## Tuning the volume per atom of MgGeO3 (R32) by biaxial strain in the (0001) plane

This search aimed to find the biaxial strain in the (0001) plane that brings the volume per atom of MgGeO3 (R32) to 10.225 Å³, within 0.030 Å³. All runs used SevenNet-l3i5 in SevenNet. Calculations could be set up at -2.4, -1.2, 0, +1.2 and +2.4 % and at no other settings.

The first run, at -1.2 %, gave 9.864 Å³.

Because stretching a crystal usually gives it more volume and the last result was too low, the next setting followed directly: +1.2 %. Its run gave 10.210 Å³. It lay within the tolerance, and the search stopped there.